# Finding the thickness of a film with (100) faces that sets the mean nearest-neighbour distance of TaAl3 (I4/mmm)

Which thickness of a film with (100) faces brings the mean nearest-neighbour distance of TaAl3 (I4/mmm) to 2.7072 Å within 0.0001 Å? Runs with PET-MAD-S 1.6 in UPET answer this. Calculations exist for 3.8, 7.7, 11.5 and 15.3 Å and for no other settings.

Starting at 7.7 Å yields 2.7022 Å. The value is too low, but the direction is not yet known. A second run at 3.8 Å gives 2.6658 Å. The last step went the wrong way. We go to the other side, to 15.3 Å, and get 2.7075 Å. Between 7.7 Å and 15.3 Å the value crosses the target. The next run, at 11.5 Å, gives 2.7072 Å. The value is close enough. The search ends after four runs.